Which pressure gives GaInTeSe (P2/m) the lattice parameter c we want

Using PBE in VASP, we look for the pressure at which GaInTeSe (P2/m) reaches a lattice parameter c of 10.4103 Å, allowing 0.0200 Å either way. Runs can only be done at the following settings: 0, 1, 2 and 3 GPa.

The first result, at 1 GPa, is 10.2738 Å. The value so far is too low. Since pressure usually shortens the lattice parameters, the next setting to try is 0 GPa, and it gives 10.4119 Å. This is close enough to 10.4103 Å: 0 GPa gives 10.4119 Å. That makes two runs altogether. If we interpolate between the runs, the value would be exactly 10.4103 Å at about 0.01 GPa.